### Finding the share of In replaced by Al that gives In2PO5 (P-1) a desired Debye temperature

For In2PO5 (P-1), the share of In replaced by Al is sought at which its Debye temperature comes to 620.51 K, within 10.00 K, by means of SevenNet-l3i5+D3(BJ) calculations performed with SevenNet. Calculations are available only at 25, 50, 75 and 100 %, so the answer can be given only in terms of these settings.

At 50 %, the initial run produces 439.12 K. This is too low, and a single run does not show in which direction the setting should move, so a second run is made at 25 %, giving 402.76 K. Since the step went in the wrong direction, a run on the opposite side, at 75 %, follows. It gives 616.59 K. The result is thus within the tolerance, which concludes the search after three runs.